Search over pressure for a target density of Te2C (Pa-3)

We look for the pressure that brings the density of Te2C (Pa-3) to 4.681 g/cm³, to within 0.080 g/cm³, with r2SCAN+D3(BJ) calculations run in the unnamed code. Runs can be done only at 0, 1.5, 3 and 6 GPa.

We start at 0 GPa and obtain 4.104 g/cm³. So far the result is too low, and pressure raises the density. The search therefore moves to 3 GPa and obtains 5.083 g/cm³. A straight line through the last two results points to roughly 1.8 GPa. We take 1.5 GPa, the nearest setting available, and get 4.693 g/cm³. The result is close enough to 4.681 g/cm³, and the search ends here.